Locating the biaxial strain in its plane that yields a desired band gap for ZrHfS4 (single layer)

At which biaxial strain in its plane does the band gap of ZrHfS4 (single layer) reach 1.53 eV, within 0.03 eV? We answer this with PBE calculations in GPAW. Calculations are available only at -3, -1.5, 0, +1.5 and +3 %.

We start at 0 % and obtain 1.21 eV. The value is too low. To learn which way to move, a second run at −3 % is made, giving 0.83 eV. A linear estimate from the last two points places the target near +2.5 %. We run the closest setting, +3 %, and obtain 1.52 eV. No further adjustment is required, as this result meets the tolerance.

Below, the runs appear in the order in which they were made.

```
strain (%)  band gap (eV)
0                    1.21
−3                   0.83
3                    1.52
```